Here the goal is a density of 5.682 g/cm³ for La2SO2 (P-3m1), to within 0.010 g/cm³, by adjusting the biaxial strain in the (0001) plane. I did the calculations with MACE-MPA-0 in MACE. Keep in mind that I can only compute at 0, +0.8, +1.6 and +2.4 %.

My first run was at 0 %, which gives 5.704 g/cm³. So far the value is too high. We know that stretching a crystal usually lowers its density, so the next setting I tried was +1.6 %. It gave 5.599 g/cm³.

Because 0 % and +1.6 % enclose the target, I went to +0.8 %, which lies between them. The result is 5.651 g/cm³. The target of 5.682 g/cm³ lies between the results for 0 % and +0.8 %, which are neighbouring settings, but neither result is within the tolerance. The closer one is 0 %, with 5.704 g/cm³. A straight line between the two results reaches the target at about +0.33 %.